Candidates from crystals of space group P3m1 with a prescribed minimum direct gap

Which of 14 crystals of space group P3m1 has a minimum direct gap of 3.04 eV within 0.10 eV? To answer this, candidates were calculated one after another using GLLB-SC as implemented in GPAW. Structural relaxation had been carried out with PBE before the present calculations. The following table gives the known mean atomic mass for every candidate.

```
candidate    mean atomic mass (u)
Si3Ge                        39.2
MgZn3S4                      43.6
ZrSi7C8                      24.0
Zn4SeS3                      54.6
ScGaIn2N4                    50.0
MgZn2CdS4                    49.5
ZnCd3Se4                     89.8
Be2Cd2HgSe5                  83.8
Zn2Hg2SeS3                   88.4
AlGaBN3                      24.9
BeCd2SeS2                    62.8
Zn2CdHg3S6                   86.4
ZnCd3SeS3                    72.2
SnPb2SeS2                   112.7
```

Previous results for crystals of space group P3m1 show a general tendency for the minimum direct gap to be smaller when the mean atomic mass is higher, and candidates were chosen with this in mind. The first candidate is BeCd2SeS2, for which the minimum direct gap comes out at 2.08 eV. Since the result is too low, a candidate with a lower mean atomic mass was selected, namely MgZn3S4 (43.6 u), which gives 3.75 eV. A straight line through the last two results puts the target at a mean atomic mass of about 51.8 u. Of the remaining candidates, ScGaIn2N4 comes closest (50.0 u), and it gives 1.71 eV. From the last two results, a linear estimate gives a mean atomic mass of approximately 45.8 u. Among the candidates not yet calculated, MgZn2CdS4 (49.5 u) is nearest, and its value is 2.97 eV. This is the crystal sought, identified after four runs.